The question addressed here is at which pressure the density of LaSc2SbO6 (R32) reaches 6.210 g/cm³, within 0.030 g/cm³, and it is answered by PET-MAD-S 1.6 calculations in UPET. Calculations are available only at 0, 4, 8, 12 and 16 GPa, so the answer can be given only in terms of these settings.

A first calculation at 0 GPa gives a value of 5.677 g/cm³. The value obtained so far is too low, and since pressure raises the density, the next run was placed at 4 GPa, which gave 5.827 g/cm³. The last two runs, joined by a straight line, suggest that the target lies at about 14.2 GPa. The next run therefore uses 16 GPa, the nearest setting available, and gives 6.210 g/cm³. This falls within the tolerance around the target of 6.210 g/cm³, so the search closes after three runs.

For reference, the table that follows lists every run discussed so far, arranged in the sequence in which it was performed.

```
pressure (GPa)  density (g/cm³)
0                         5.677
4                         5.827
16                        6.210
```